Crystals of two elements: selection by elastic constant C12

Among 9 crystals of two elements, we look for one with an elastic constant C12 of 21 GPa ± 1 GPa. Candidates are calculated one by one with MACE-MPA-0+D3(BJ) in MACE. Table: volume per atom for each candidate, from earlier calculations.

| candidate | structure | volume per atom (Å³) |
|---|---|---|
| InSb | wurtzite | 34.7 |
| InSe | P6_3/mmc | 30.4 |
| InTe | P6_3/mmc | 35.3 |
| Bi2S3 | R-3m | 25.8 |
| GeO2 | P3_121 | 13.8 |
| ZrO2 | P4_2/nmc | 11.5 |
| HgI2 | P4_2/nmc | 40.5 |
| InS | P6_3/mmc | 27.1 |
| GaTe | P6_3mc | 29.1 |

For crystals of two elements, a larger volume per atom has mostly gone with a lower elastic constant C12 in earlier results, and the choice follows this.

The first candidate is InSe. Its elastic constant C12 comes out as 26 GPa.

The result is above the target. A larger volume per atom is needed, so InSb (34.7 Å³) comes next and gives 39 GPa.

Against the rule of thumb, the result for InSb lies further from the target. Volume per atom alone does not decide the outcome, and the search goes on. Since the value is too high, the next candidate has a larger volume per atom: InTe, with 35.3 Å³. Result: 20 GPa.

This crystal meets the target 21 GPa, and the search ends.